PbTiO3 (P4mm): setting the minimum direct gap by changing the pressure

The target is a minimum direct gap of 1.568 eV for PbTiO3 (P4mm), with a tolerance of 0.030 eV. The pressure is varied, and each setting is calculated with PBEsol in VASP. Only the values 0, 4, 8 and 12 GPa can be sampled in the calculations.

We start at 0 GPa. The result is 2.179 eV. Run one used the outermost setting, and the value came out too high. The remaining settings are all on one side. The search moved to 8 GPa. This run gave 1.646 eV. The direction was right, but the step was too small. A run further on, at 12 GPa, gives 1.551 eV. This meets the target of 1.568 eV within the tolerance. The search ends. By interpolation, the value would be exactly 1.568 eV at about 11.28 GPa.